The strain along [100] under uniaxial stress required for a chosen mean nearest-neighbour distance in Pd2Pt2Si3Ge (Pm)

Our task is to locate the strain along [100] under uniaxial stress that brings the mean nearest-neighbour distance of Pd2Pt2Si3Ge (Pm) to 2.4584 Å, within 0.0008 Å, by means of CHGNet 0.3.0 calculations in the chgnet package. The admissible settings for a run are -3.6, -2.4, -1.2 and 0 %. No other values can be treated.

The first run, at 0 %, gives 2.4556 Å.

The first run was placed at one end of the range of settings, and its result came out too low. Only settings on one side are left to try, so the search moves to -2.4 %, which gives 2.4665 Å.

The results at -2.4 % and 0 % lie on either side of the target, so we choose -1.2 %, which lies between them. This gives 2.4582 Å.

The result therefore meets the target within the tolerance. In total, three runs were needed.

By interpolation between the runs, a value of precisely 2.4584 Å would be expected at about -1.23 %.